**Which of the crystals of four elements reaches the wanted longitudinal speed of sound?**

Among 12 crystals of four elements, we look for a longitudinal speed of sound of 3.477 km/s, within 0.100 km/s. One candidate at a time, SevenNet-l3i5 calculations in SevenNet give the longitudinal speed of sound. We start from the volume per atom of each candidate, which earlier calculations provide. These values appear in the table below.

| candidate | structure | volume per atom (Å³) |
|---|---|---|
| GdAlGa2O6 | Cm | 12.3 |
| Si5GeSnC5 | P3m1 | 12.8 |
| Ag2HgSnS4 | Ama2 | 25.6 |
| CoIrSiGe | P2_1 | 13.4 |
| Hf8Al4CN3 | P-3m1 | 16.3 |
| Ta2NbCN2 | P3m1 | 11.2 |
| LuScTi2O7 | C2/m | 13.9 |
| Ba2HfPbO6 | I4/m | 15.6 |
| CaLiAlAu | F-43m | 19.0 |
| Mg3CdCo2Te6 | Pm | 30.6 |
| SrTaNO2 | P4mm | 13.7 |
| Si5SnPbC5 | P3m1 | 13.7 |

The choice of candidates follows earlier results for crystals of four elements, in which those with a larger volume per atom mostly show a lower longitudinal speed of sound.

1. For GdAlGa2O6, the first candidate, we get 5.860 km/s.
2. This is too high, so we move to a crystal with a larger volume per atom: CaLiAlAu, with 19.0 Å³. It gives 3.396 km/s.

This crystal matches the target of 3.477 km/s, and the search ends.